Volume per atom of Al3Ga5N8 (Cm) as a function of strain along [001] under uniaxial stress

This search varies the strain along [001] under uniaxial stress for Al3Ga5N8 (Cm). The target is a volume per atom of 11.090 Å³, give or take 0.009 Å³. The calculations use PBEsol in VASP. We can run at -1.5, -0.75, 0, +0.75 and +1.5 %. No other settings are possible.

First run: at +1.5 %, the value is 11.109 Å³.

The current value is too high. The next setting follows from physics, because stretching a crystal usually gives it more volume. We choose +0.75 %. It yields 11.066 Å³.

No setting meets the target. The results for the neighbours +0.75 % and +1.5 % bracket 11.090 Å³, but both miss the tolerance. The nearest is +1.5 %, at 11.109 Å³. Linear interpolation puts the target near +1.17 %.